At which pressure does the volume per atom of LiMnO2 (Pmmn) come to 9.20 Å³, within 0.03 Å³? We answer this with PBE calculations in VASP. Runs are available at 0, 2, 4 and 6 GPa and at no other setting.

At 0 GPa, the first calculation yields 9.41 Å³. It is known that pressure lowers the volume per atom. As the present result is too high, the search continues with 4 GPa and finds 9.04 Å³. A straight line through the two latest points meets the target near 2.3 GPa. At 2 GPa, the closest available setting, we obtain 9.21 Å³. This falls inside the tolerance, and no further run is needed.

The following table records all runs of this study in the sequence in which we perform them.

```
pressure (GPa)	volume per atom (Å³)
0	9.41
4	9.04
2	9.21
```